**Searching crystals that contain phosphorus for a chosen bulk modulus**

So here's the problem: of 14 crystals that contain phosphorus, which one has a bulk modulus of 73 GPa, to within 1 GPa? We'll compute the bulk modulus one candidate at a time, with PET-OMat-S+D3(BJ) in UPET. So before starting, here is the formation energy of each candidate, as found in earlier calculations.

```
candidate             formation energy (eV/atom)
Al3CuP2Se2 (P-4m2)                        -0.570
Al4GaIn3As2P6 (Pm)                        -0.347
AlIn2As2P (I-4m2)                         -0.246
Al12BiSb2As3P6 (P1)                       -0.329
Cd2Ge2AsP3 (C2)                           -0.059
MgCdPb2P4 (I-4)                            0.051
TaNbP2 (C2)                               -1.035
Al4In8SbAsP10 (Cm)                        -0.266
In4SbAsP2 (Pm)                            -0.104
Ga4In4Sb4AsP3 (P3m1)                      -0.138
Al3Tl3SbAs2P3 (P31m)                      -0.052
In3As2P (P6_3mc)                          -0.163
In2AsP (Pmn2_1)                           -0.173
Al2GaAsP2 (I-4m2)                         -0.458
```

The choice is guided by earlier results for crystals that contain phosphorus, in which a higher formation energy mostly came with a lower bulk modulus.

1. Let's begin with In2AsP. Its bulk modulus is 59 GPa.
2. Too low. We go to a lower formation energy and take Al4In8SbAsP10, whose formation energy is -0.266 eV/atom. That gives 67 GPa.
3. If we draw a straight line through the last two points, the target sits at a formation energy near -0.336 eV/atom. The closest remaining candidate is Al12BiSb2As3P6, at -0.329 eV/atom, which gives 71 GPa.
4. Since that's too low, we look for a lower formation energy. For Al2GaAsP2 the formation energy is -0.458 eV/atom, and the result is 81 GPa.
5. Fitting a straight line through the last two results gives a formation energy near -0.355 eV/atom. We pick Al4GaIn3As2P6, at -0.347 eV/atom, the nearest one left, and get 73 GPa.

That meets the target of 73 GPa within the tolerance, so this crystal is the answer. The search took five runs.